Search over 10 crystals that contain cobalt. Target formation energy: -0.272 eV/atom within 0.020 eV/atom. Each candidate is a separate PBE calculation in VASP 6.6.1.

The table lists the mean atomic mass of all candidates, known beforehand.

```
candidate    structure  mean atomic mass (u)
Sm3In9Co2         C2/m                   114
FeCo6Mo6          R-3m                    76
Co3PtSi4            R3                    61
V6Ga16Co6Rh      Fm-3m                    65
Ho5CoPb3      P6_3/mcm                   167
Co3PdSiGe           Pm                    64
MgCdCo2O4         P3m1                    40
CoNi3Si4            Pm                    43
FeCoB2           I-4m2                    34
CaCoHg          Pmc2_1                   100
```

Earlier results for crystals that contain cobalt show a trend. Those with a higher mean atomic mass mostly have a higher formation energy. This guides the choice of the next candidate.

V6Ga16Co6Rh is calculated first. It gives -0.201 eV/atom.

Too high. So the next pick has a lower mean atomic mass. Co3PtSi4, with 61 u, gives -0.509 eV/atom.

The result is below the target. Co3PdSiGe has a higher mean atomic mass (64 u) and is tried next. It gives -0.277 eV/atom.

This is the crystal the search was for. The search ends.